## Matching a target band gap within a set of crystals of space group R3m

Which of 10 crystals of space group R3m has a band gap of 1.89 eV, within 0.08 eV? We calculate the band gap with TPSS in VASP 6.6.1, one candidate at a time. The table lists the volume per atom for each candidate. These values come from earlier calculations.

```
candidate    volume per atom (Å³)
SnC                          16.4
GaInAs2                      26.3
SiC                          10.4
AlIn3Sb3N                    27.8
Si2GeN4                       8.9
Cd2SnPb2Te5                  31.7
RuSnAs2                      24.4
GeC                          12.4
MgCdTeS                      29.3
HfSi4GeN8                     9.5
```

Among crystals of space group R3m, earlier results link volume per atom and band gap: those with a larger volume per atom mostly have a smaller band gap. This helps us pick.

We calculate Cd2SnPb2Te5 first. It gives 0.00 eV.

This is too low. So the next crystal should have a smaller volume per atom. We take SnC, with volume per atom 16.4 Å³. It gives 0.57 eV.

Below the target. Next candidate: Si2GeN4, with a smaller volume per atom of 8.9 Å³. Result: 2.68 eV.

From a straight line through the two most recent points, a volume per atom of about 11.7 Å³ is expected to meet the target. Among those left, GeC (12.4 Å³) is nearest, and its result is 1.89 eV.

That matches the target. The search stops here.